The maximum zone-centre vibration frequency of BaMg2Sb2 (P-3m1) depends on the share of Sb replaced by As. The setting at which it reaches 273.0 cm⁻¹, within 2.0 cm⁻¹, is located here by calculations with PET-OMAD-S in UPET. The available settings are restricted to 0, 25, 50, 75 and 100 %, and no intermediate values can be computed.

A first calculation at 75 % yields 279.9 cm⁻¹. The result lies above the target. To establish which way to move, a second run is made at 50 %, yielding 273.2 cm⁻¹. This value lies within the tolerance, so no further runs are needed.